Antimony-doped crystals: selection by maximum gap near the Fermi level

The question addressed was which of 15 antimony-doped crystals would have a maximum gap near the Fermi level of 3.325 eV with a tolerance of 0.100 eV. Calculations with HSE06 in the unnamed plane-wave code were performed on one candidate at a time.

The following table records the distance to the site's neighbours of the candidates, taken from calculations made earlier.

```
candidate   crystal structure                             defect  mean distance to neighbours (Å)
Cu3AsS4                Pmn2_1         Sb-doped, cell of 32 atoms                             2.53
ZnO                  wurtzite         Sb-doped, cell of 36 atoms                             2.17
NbBr2O                      –  Sb-doped, sheet, cell of 32 atoms                             2.21
MgPb5Se4S2               C2/m         Sb-doped, cell of 48 atoms                             2.91
HgZnTe2                 I-42d         Sb-doped, cell of 32 atoms                             2.69
GaN                  wurtzite         Sb-doped, cell of 36 atoms                             2.25
In2Si2O7                 C2/m         Sb-doped, cell of 55 atoms                             2.28
SiO2                    I-42d         Sb-doped, cell of 48 atoms                             1.97
ZnSiN2                 Pna2_1         Sb-doped, cell of 32 atoms                             2.04
CdCu2SiS4              Pmn2_1         Sb-doped, cell of 32 atoms                             2.49
Sn3Pb3Se5S               P3m1         Sb-doped, cell of 48 atoms                             2.92
Zr2Te3Se                    –  Sb-doped, sheet, cell of 36 atoms                             3.00
PdS                    P4_2/m         Sb-doped, cell of 32 atoms                             2.54
Al4C3                    R-3m         Sb-doped, cell of 63 atoms                             2.44
Ta2O5                    C2/c         Sb-doped, cell of 28 atoms                             1.98
```

Earlier results for antimony-doped crystals showed that those with a larger distance to the site's neighbours mostly had a smaller maximum gap near the Fermi level, and this guided the choice of candidates.

The first calculation, for Sb-doped Cu3AsS4, yielded 0.391 eV.

As the value fell short of the target, the next candidate was Sb-doped SiO2, whose distance to the site's neighbours was smaller at 1.97 Å. The result was 3.322 eV.

This result identified the crystal that had been sought, after two runs.